**Picking a crystal with a given Debye temperature from crystals of space group Cm**

Which of these 9 crystals of space group Cm reaches a Debye temperature of 185 K (within 10 K)? We check one candidate after another with SevenNet-0 calculations in SevenNet. We start from the volume per atom of the candidates, which earlier calculations have already provided.

| candidate | volume per atom (Å³) |
|---|---|
| WSiC2 | 11.482 |
| Si3Sn6Pb | 31.809 |
| ScAlGaInO6 | 12.086 |
| In3SbAs2 | 31.824 |
| CuAgSi4Sb6 | 27.974 |
| TaNb2Al7Co2 | 15.181 |
| Zr4Se3S5 | 24.959 |
| Sn4Se3S5 | 25.863 |
| FeNi3B4 | 8.051 |

The choice is guided by a trend seen in earlier results for crystals of space group Cm: the ones with a larger volume per atom mostly have a lower Debye temperature. First up is Zr4Se3S5, with a Debye temperature of 225 K. That is too high, so we pick a crystal with a larger volume per atom next: CuAgSi4Sb6, whose volume per atom is 27.974 Å³. It gives 156 K. A linear estimate based on the last two results lands at a volume per atom of about 26.707 Å³. The nearest remaining candidate, Sn4Se3S5 (25.863 Å³), gives 201 K. The search ends here. From the numbers so far and the rule guiding the search, the crystal we want needs a volume per atom somewhere between 25.863 Å³ and 27.974 Å³. None of the candidates still untested falls in that range, so we are stopping. The best we saw was Sn4Se3S5, with 201 K.